# Matching a wanted density of states near the Fermi level within films with (11-20) faces

We want a crystal with a density of states near the Fermi level of 0.687 states/eV per atom, give or take 0.030 states/eV per atom, from a set of 10 films with (11-20) faces. Each candidate gets its own PBEsol calculation in the unnamed code.

We have the mean nearest-neighbour distance for all candidates from earlier calculations. They are listed here.

```json
[
  {"candidate": "Ta2BP(11-20)", "crystal structure": "–", "film": "8 Å, B at the surface", "mean nearest-neighbour distance (Å)": 2.2691},
  {"candidate": "SrLa(11-20)", "crystal structure": "WC type", "film": "3.9 Å", "mean nearest-neighbour distance (Å)": 3.7278},
  {"candidate": "HfB2(11-20)", "crystal structure": "P6/mmm", "film": "10.9 Å", "mean nearest-neighbour distance (Å)": 2.0081},
  {"candidate": "Ta10Si2C3S5(11-20)", "crystal structure": "–", "film": "8 Å, Si at the surface", "mean nearest-neighbour distance (Å)": 2.2643},
  {"candidate": "BaZnGaPt(11-20)", "crystal structure": "R3m", "film": "8.8 Å", "mean nearest-neighbour distance (Å)": 2.6840},
  {"candidate": "ZrTa2C3(11-20)", "crystal structure": "P-3m1", "film": "9.6 Å", "mean nearest-neighbour distance (Å)": 2.1687},
  {"candidate": "VMoN2(11-20)", "crystal structure": "P-6m2", "film": "4.2 Å", "mean nearest-neighbour distance (Å)": 1.9892},
  {"candidate": "ThAg2(11-20)", "crystal structure": "P6/mmm", "film": "9.6 Å", "mean nearest-neighbour distance (Å)": 2.9029},
  {"candidate": "Si3C(11-20)", "crystal structure": "R3m", "film": "9.9 Å", "mean nearest-neighbour distance (Å)": 1.9989},
  {"candidate": "HfTaC2(11-20)", "crystal structure": "R-3m", "film": "6.4 Å", "mean nearest-neighbour distance (Å)": 2.1109}
]
```

Earlier results for films with (11-20) faces show that those with a larger mean nearest-neighbour distance mostly have a higher density of states near the Fermi level. We use this to choose the next candidate. First up is ThAg2(11-20), with a density of states near the Fermi level of 1.066 states/eV per atom. That is too high, so next is a crystal with a smaller mean nearest-neighbour distance. This is BaZnGaPt(11-20), at 2.6840 Å, and it gives 0.671 states/eV per atom. Found it after two runs. The search ends.